To find a crystal among 8 crystals that contain nitrogen with a minimum direct gap of 1.32 eV to within 0.05 eV, sequential PW91 calculations were carried out in Quantum ESPRESSO. Structural relaxation had been performed beforehand with r2SCAN. The mean atomic mass, already known for every candidate, is listed in the following table.

| candidate | structure | mean atomic mass (u) |
|---|---|---|
| ScAlInN3 | Imm2 | 38 |
| TaNbN2 | Cm | 75 |
| YScGaN3 | Imm2 | 41 |
| ScAlIn2N4 | I-4m2 | 45 |
| H4NF | P6_3mc | 6 |
| YN | rock salt | 51 |
| YScAlN3 | Imm2 | 34 |
| YScInN3 | Imm2 | 48 |

The selection relied on a trend observed earlier for crystals that contain nitrogen: where the mean atomic mass was higher, the minimum direct gap was mostly smaller.

For YScGaN3, calculated first, the minimum direct gap came out as 1.61 eV.

This result was too high, so a crystal with a higher mean atomic mass was taken next: YScInN3, with 48 u, gave 1.56 eV.

To lower the result, we selected YN, whose mean atomic mass of 51 u was higher, and obtained 0.60 eV.

The search terminated after three runs without identifying the wanted crystal. Its mean atomic mass was constrained by the results and the guiding rule to lie between 48 u and 51 u, yet the untried candidates all lay outside this range. The result closest to it was 1.56 eV, obtained for YScInN3.